This section describes a search over 11 crystals of three elements. The target is a density of 5.896 g/cm³, with a tolerance of 0.200 g/cm³, and each density is computed with PBEsol in VASP 6.6.1, one candidate at a time. We start from the known mean atomic mass of each candidate, listed here.

| candidate | mean atomic mass (u) |
|---|---|
| MgHgSe2 (Pm) | 95.7 |
| LaPtSn (Pnma) | 150.9 |
| CdPb3Se4 (R-3m) | 131.2 |
| Co2NiPd (Pmmm) | 70.7 |
| Na4Br2O (I4/mmm) | 38.3 |
| Cd5Se4S (I-4m2) | 91.0 |
| Y2TeSe2 (I-4m2) | 92.7 |
| LaAlO3 (Cmcm) | 42.8 |
| LaRhSb (P-62m) | 121.2 |
| CrWO6 (Pmm2) | 41.5 |
| Fe2NF (R-3m) | 36.2 |

In crystals of three elements, as earlier results show, the density is mostly higher when the mean atomic mass is higher. This served as our guide in the search.

1. First we calculate Y2TeSe2 and obtain 4.669 g/cm³.
2. The last result falls short, so we go to LaRhSb, where the mean atomic mass is higher (121.2 u). The calculation gives 9.024 g/cm³.
3. A linear estimate from the last two results gives a mean atomic mass of about 100.7 u. The closest remaining candidate is MgHgSe2, at 95.7 u. It gives 5.778 g/cm³.

This crystal is the one the search was after. Finding it took three runs in total.